### Finding a target maximum zone-centre phonon frequency without LO shift among crystals of space group Pmn2_1

Among 13 crystals of space group Pmn2_1, one with a maximum zone-centre phonon frequency without LO shift of 220.77 cm⁻¹, within 30.00 cm⁻¹, was sought. Each candidate was calculated in turn with r2SCAN in the unnamed plane-wave code.

The table below lists the volume per atom of the candidates, taken from earlier calculations.

```
candidate   volume per atom (Å³)
CsRbPb2Br6                 37.25
ZnAg2SiS4                  20.77
VWC                        11.59
Li3TaO4                    11.16
TiGeO4                      9.87
ZrGeO4                     11.08
ZrTiSi2                    16.22
ZnCdTe2                    31.77
CsRbPb2I6                  45.42
ZnHgSe2                    25.85
InHO2                      10.04
CdZnS2                     22.29
Ga2AsP                     21.45
```

Candidates were chosen using a trend seen in earlier results for crystals of space group Pmn2_1, where a larger volume per atom mostly came with a lower maximum zone-centre phonon frequency without LO shift. The first calculation, for Li3TaO4, gave a maximum zone-centre phonon frequency without LO shift of 847.59 cm⁻¹. This was too high, so a crystal with a larger volume per atom came next: Ga2AsP, with a volume per atom of 21.45 Å³. It gave 370.99 cm⁻¹. A straight line through the last two results put the target at a volume per atom of about 24.69 Å³. Of the crystals left, ZnHgSe2 came nearest (25.85 Å³), and it gave 214.22 cm⁻¹. The value was within the tolerance, so this crystal was taken as the result of the search.